Here is our question. Which of 9 germanium-doped crystals has a substitution energy of 2.7 eV, within 0.1 eV? We calculate the substitution energy for one candidate at a time, using r2SCAN in VASP 6.6.1.

Before we start, let us look at what is known. Earlier calculations provide the change in volume per atom of each candidate. The table lists them.

| candidate | crystal structure | defect | change in volume (%) |
|---|---|---|---|
| Al6AsP5 | Cm | Ge-doped, cell of 36 atoms | 0.90 |
| GaHO2 | Pmn2_1 | Ge-doped, cell of 32 atoms | 2.58 |
| YC2 | I4/mmm | Ge-doped, cell of 24 atoms | 3.37 |
| Al3As2P | I-4m2 | Ge-doped, cell of 30 atoms | 0.48 |
| NbAl3 | I4/mmm | Ge-doped, cell of 36 atoms | −0.15 |
| Co2NiSi6 | P-3m1 | Ge-doped, cell of 36 atoms | 0.62 |
| AlN | wurtzite | Ge-doped, cell of 36 atoms | 1.66 |
| GaInO3 | R3c | Ge-doped, cell of 40 atoms | 0.85 |
| Ti2AlN | P6_3/mmc | Ge-doped, cell of 32 atoms | −0.53 |

The change in volume per atom is a good guide here. For germanium-doped crystals, earlier results show that a larger change in volume per atom mostly means a higher substitution energy. We choose candidates with this in mind.

First we calculate Ge-doped NbAl3. The result is 0.7 eV. The result is below what we want. We turn to Ge-doped AlN, which has a larger change in volume per atom of 1.66 %. Its calculation gives 5.5 eV. By a straight line through the last two points, the target lies near 0.60 % in change in volume per atom. Ge-doped Co2NiSi6 (0.62 %) is nearest and gives 0.8 eV. A linear estimate from the last two results places the target near a change in volume per atom of 1.04 %. The closest remaining candidate is Ge-doped Al6AsP5, at 0.90 %, giving 2.7 eV. This is the crystal we were looking for. The search stops here.